# Setting the volume per atom of W7Mo (C2/m) by adjusting the strain along [010] under uniaxial stress

Problem: find the strain along [010] under uniaxial stress for which the volume per atom of W7Mo (C2/m) is 15.96 Å³, within 0.01 Å³. Method: calculations with EAM, carried out in LAMMPS 22 Jul 2025. We are restricted to runs at -1.6, -0.8, 0, +0.8 and +1.6 %.

The search begins with a run at 0 %, which gives 15.87 Å³. The value so far is too low. Since stretching a crystal usually gives it more volume, the next setting to try is +0.8 %, which gives 15.93 Å³. The result improved without reaching the target. Continuing in the same direction to +1.6 % yields 15.98 Å³. Since +0.8 % and +1.6 % are neighbouring settings whose results enclose the target of 15.96 Å³, and neither result falls within the tolerance, no available setting meets the target. We report +1.6 %, which comes closest with 15.98 Å³. A straight line between the two results puts the target at about +1.28 %.